Target: a Young's modulus of 89 GPa, within 9 GPa, from a pool of 13 crystals that contain yttrium. Each run covers one candidate, using PET-OMAD-S in UPET 0.3.1. From earlier calculations, the formation energy of every candidate is already known:

| candidate | formation energy (eV/atom) |
|---|---|
| SrYPb6 (Fm-3m) | -0.3712 |
| YScIn2N4 (Pm) | -0.8879 |
| Y3Ga2InN6 (P3m1) | -0.8940 |
| Y4GaPd4Bi (P4/m) | -0.8904 |
| YGa2N3 (I-4m2) | -0.7990 |
| Y2GaSn2Sb (Amm2) | -0.6335 |
| YAlGaN3 (C2/m) | -1.0027 |
| YCu2Pb (Heusler) | -0.2228 |
| YSc2InN4 (I4/mmm) | -1.3944 |
| YScAlN3 (P2/c) | -1.6087 |
| Y3AlN4 (P3m1) | -1.4653 |
| YIr (CsCl type) | -0.7562 |
| Y2AlGa2N5 (I-4m2) | -1.0072 |

The choice is guided by earlier results for crystals that contain yttrium: where the formation energy is higher, the Young's modulus is mostly lower. Starting from YCu2Pb, the calculated Young's modulus is 74 GPa. Too low. Moving to a lower formation energy, we try SrYPb6 (-0.3712 eV/atom) and get 46 GPa. Contrary to the rule of thumb, SrYPb6 moved further from the target. Formation energy alone does not decide the outcome, and we carry on. Since the result falls short, the next pick has a lower formation energy: YIr at -0.7562 eV/atom, yielding 78 GPa. A linear estimate based on the last two results gives a formation energy of about -0.8885 eV/atom. Of the remaining crystals, YScIn2N4 is closest at -0.8879 eV/atom, and its result is 241 GPa. The linear estimate from the last two results is a formation energy of about -0.7651 eV/atom. YGa2N3, with -0.7990 eV/atom, is nearest among those left and gives 90 GPa. The search is therefore over: this crystal meets 89 GPa.